Which of 13 crystals of space group I-42d has a band gap of 4.665 eV within 0.100 eV? Candidates are calculated one at a time with G0W0@r2SCAN in VASP. Structural relaxation was done separately, with r2SCAN, prior to these calculations.

Each candidate's mean atomic mass is available in advance, as listed:

| candidate | mean atomic mass (u) |
|---|---|
| BeSnSb2 | 92.8 |
| LiInSe2 | 69.9 |
| Mg2SeS | 39.9 |
| LiAlS2 | 24.5 |
| LiGaSe2 | 58.7 |
| Cd2SeS | 84.0 |
| BeGeAs2 | 57.9 |
| Zn2SeS | 60.4 |
| ZnGeAs2 | 72.0 |
| InAgS2 | 71.7 |
| Ga2SiSe | 61.6 |
| LiYS2 | 40.0 |
| LiAlSe2 | 48.0 |

Guide for crystals of space group I-42d: a higher mean atomic mass mostly means a smaller band gap, according to earlier results.

The search starts with ZnGeAs2, which gives 1.112 eV.

Since the value falls short of the target, LiAlS2 is chosen next for its lower mean atomic mass of 24.5 u. Result: 5.390 eV.

Joining the last two results by a straight line gives a mean atomic mass of roughly 32.5 u for the target. The closest candidate left is Mg2SeS, with 39.9 u. It gives 4.817 eV.

The result is above the target, so the next candidate has a higher mean atomic mass: LiAlSe2, at 48.0 u. It gives 4.586 eV.

This crystal is the one sought. The search is complete.